This section traces a search for the biaxial strain in the (010) plane at which the maximum zone-centre phonon frequency without LO shift of Si3GeO8 (Immm) equals 902.6 cm⁻¹, within 4.0 cm⁻¹, based on PBEsol calculations performed in the unnamed code. It should be kept in mind that the calculations were restricted to -1.5, 0, +1.5 and +3 %.

The search opens with a run at +1.5 %, which gives 874.5 cm⁻¹. That falls short of the target. To learn which way the value moves, a second run is made at -1.5 %, yielding 944.4 cm⁻¹. Fitting a straight line to the last two results gives an estimate of about +0.3 %. The nearest available choice is 0 %, where the calculation returns 903.6 cm⁻¹. This meets the target of 902.6 cm⁻¹ within the tolerance, which concludes the search after three runs.